Among 15 single layers, we look for one whose band gap is 0.49 eV, to within 0.07 eV. Each candidate is calculated in turn with PBE+D4, using CP2K. Earlier calculations give the mean nearest-neighbour distance of every candidate. These values are collected in the following table.

```
candidate      mean nearest-neighbour distance (Å)
BP                                          1.8464
Bi2Sb2Te3Se3                                2.9235
Ga2SeS                                      2.4096
InSe                                        2.6660
Bi2Te3                                      3.1046
Ga2TeSe                                     2.5100
GaN                                         1.8554
In2SeS                                      2.6038
Al2Te3                                      2.7464
SbPO4                                       1.6374
As2Te2Se                                    2.6516
Bi4Te2Se3S                                  2.9364
InBi2SbTe6                                  3.0185
Al4TeSe2S                                   2.4354
Bi2As2Te2SeS3                               2.6951
```

In earlier results for single layers, the crystals whose mean nearest-neighbour distance is larger mostly have a band gap that is smaller. This trend guides the choice.

For Al4TeSe2S, the first candidate, the calculation gives a band gap of 1.55 eV.

Since the value is too high, the next candidate is Bi2Sb2Te3Se3, with a larger mean nearest-neighbour distance of 2.9235 Å. Its result is 0.39 eV.

The result lies below the target. We therefore turn to a crystal with a smaller mean nearest-neighbour distance, namely Al2Te3 (2.7464 Å), and obtain 0.00 eV.

Against expectation, Al2Te3 ends up further from the target. The mean nearest-neighbour distance is a guide, not a law, and the search continues. To bring the value up, we move to a smaller mean nearest-neighbour distance and take Ga2TeSe, at 2.5100 Å. The calculation gives 1.24 eV.

A linear estimate from the last two results places the target near a mean nearest-neighbour distance of 2.6530 Å. The closest candidate left is As2Te2Se, with 2.6516 Å. It yields 0.95 eV.

To bring the value down, we move to a larger mean nearest-neighbour distance and take Bi2As2Te2SeS3, at 2.6951 Å. The calculation gives 0.46 eV.

The result meets the target of 0.49 eV within the tolerance, and this crystal is the one sought.